Selecting among crystals that contain cadmium by transverse speed of sound

The question here is which of 11 crystals that contain cadmium has a transverse speed of sound of 1.84 km/s, within 0.03 km/s, with the transverse speed of sound calculated for one candidate at a time at the PET-OMat-S level in UPET.

As a starting point, the mean nearest-neighbour distance of every candidate is available from earlier calculations, and these values are given in the following table.

```
candidate,structure,mean nearest-neighbour distance (Å)
CdCo2Sb2P6O24,R-3,1.6145
Cd4TeSe2S,Amm2,2.6542
Cd3HgSeS3,P3m1,2.5896
Mg3Cd3TeS5,P3m1,2.5259
CdTe,P3_121,2.8953
Al9CdCoMo,P-6m2,2.6120
Zn3CdHgTe5,Cm,2.7170
CdRhGe3,I4mm,2.6265
CdHg6Te4Se3,R3m,2.7865
Cd3CoSe3S,Amm2,2.5214
CdCu3O4,P3m1,1.9894
```

Since earlier results for crystals that contain cadmium show that those with a larger mean nearest-neighbour distance mostly have a lower transverse speed of sound, the mean nearest-neighbour distance of each candidate offered a guide to where its transverse speed of sound would lie.

Beginning with CdRhGe3, one obtains a transverse speed of sound of 1.40 km/s. Because the last value is too low, Cd3CoSe3S is chosen next for its smaller mean nearest-neighbour distance of 2.5214 Å, yielding 1.83 km/s. This value matches the target of 1.84 km/s within the tolerance, so this crystal is the one sought.